Among 9 crystals that contain nitrogen, a crystal with a band gap of 0.80 eV, within 0.05 eV, is sought. Each band gap comes from a PBEsol calculation in GPAW 26.7.0, done one candidate after another. PBE was used beforehand to relax the crystal structures.

The table lists the mean atomic mass of each candidate, which is already known.

| candidate | structure | mean atomic mass (u) |
|---|---|---|
| Al3InB2N6 | P3m1 | 25.1 |
| Mg2ZnSi3N6 | P31m | 23.5 |
| Y2ScAl2N5 | C2/m | 34.7 |
| Al2Ga3BN6 | P3m1 | 29.8 |
| VMoN2 | P-3m1 | 43.7 |
| Mn2GaCoN | P4/mmm | 50.5 |
| RbScFeN2 | P-4m2 | 42.9 |
| Sc3InN4 | Cmmm | 38.2 |
| Ti2NbN3 | P-3m1 | 38.4 |

Among crystals that contain nitrogen, a higher mean atomic mass has mostly gone with a smaller band gap in earlier results. The search uses this as a guide.

Starting with Sc3InN4, the band gap comes out as 0.70 eV.

Too low. Next comes Y2ScAl2N5, whose mean atomic mass is lower at 34.7 u, and it gives 0.77 eV.

The search is complete, since this crystal's result is within the tolerance.